The task is to find which of 11 cadmium-doped crystals has a change in volume per atom of 1.487 %, within 0.100 %. The change in volume per atom is calculated for one candidate at a time with SevenNet-0+D3(BJ) in SevenNet.

Earlier calculations have already provided the distance to the site's neighbours of these candidates. They are listed here.

```
candidate,crystal structure,defect,mean distance to neighbours (Å)
Sc2GaInN4,P2_1/m,"Cd-doped, cell of 32 atoms",2.327
BiSBr,Pnma,"Cd-doped, cell of 24 atoms",2.784
LaSc2AlO6,R3,"Cd-doped, cell of 40 atoms",2.324
AlAs,zinc blende,"Cd-doped, cell of 32 atoms",2.604
MgZnSiO4,I2_12_12_1,"Cd-doped, cell of 28 atoms",2.178
BiSb3Te5Se,R3m,"Cd-doped, cell of 30 atoms",3.031
Al4GaSb5,Imm2,"Cd-doped, cell of 30 atoms",2.782
GaAgSe2,I-42d,"Cd-doped, cell of 40 atoms",2.625
Sc3In2N5,R-3m,"Cd-doped, cell of 30 atoms",2.390
AgNO2,Imm2,"Cd-doped, cell of 32 atoms",2.412
Ga2HgSe4,I-4,"Cd-doped, cell of 35 atoms",2.654
```

For cadmium-doped crystals, earlier results suggest that the change in volume per atom is mostly smaller when the distance to the site's neighbours is larger. The choice of candidates follows this trend.

We start with Cd-doped Al4GaSb5, which gives 0.848 %. The target lies above this result, so the search continues with Cd-doped Ga2HgSe4, which has a smaller distance to the site's neighbours of 2.654 Å. It yields 0.144 %. The result for Cd-doped Ga2HgSe4 does not follow the rule of thumb and moves away from the target. We keep in mind that the distance to the site's neighbours is not the only factor and go on. Since the value is too low, we pick Cd-doped AgNO2, whose distance to the site's neighbours is smaller at 2.412 Å. The calculation gives 2.969 %. From a straight line through the last two points, the target should lie near a distance to the site's neighbours of 2.539 Å. Among the remaining candidates, Cd-doped AlAs (2.604 Å) is closest, and it yields 1.484 %. That is close enough: Cd-doped AlAs gives 1.484 %. The search took four runs.